Which of 9 crystals of space group Pmm2 that contain nitrogen has an effective hole mass of 0.38 mₑ, within 0.03 mₑ? The effective hole mass is calculated with rev-vdW-DF2 in VASP, one candidate at a time.

Earlier calculations provide the following minimum direct gap for the candidates.

```
candidate	minimum direct gap (eV)
SiH5CBrN2Cl2	1.27
Al4B4AsN7	1.30
Al2B2AsN3	1.40
Ga2B2AsN3	1.48
AlB3As2N2	0.99
Ga2B2PN3	1.54
AlB3P2N2	1.30
Y2GaBN4	0.37
Al4B4PN7	1.64
```

Earlier results for crystals of space group Pmm2 that contain nitrogen show that those with a larger minimum direct gap mostly have a larger effective hole mass. This guides the choice.

For the first candidate, AlB3As2N2, the calculated effective hole mass is 0.31 mₑ.

The result falls short of the target. The next candidate should have a larger minimum direct gap, and SiH5CBrN2Cl2, at 1.27 eV, is chosen. It yields 0.24 mₑ.

The rule of thumb fails for SiH5CBrN2Cl2, whose result moved away from the target. The minimum direct gap is therefore only a partial guide, and the search continues. To raise the value, a candidate with a larger minimum direct gap is taken: Al2B2AsN3, at 1.40 eV. The result is 0.67 mₑ.

The value lies above the target. Next comes Al4B4AsN7, which has a smaller minimum direct gap, namely 1.30 eV, and gives 0.40 mₑ.

This is the crystal sought. The search ends after four runs.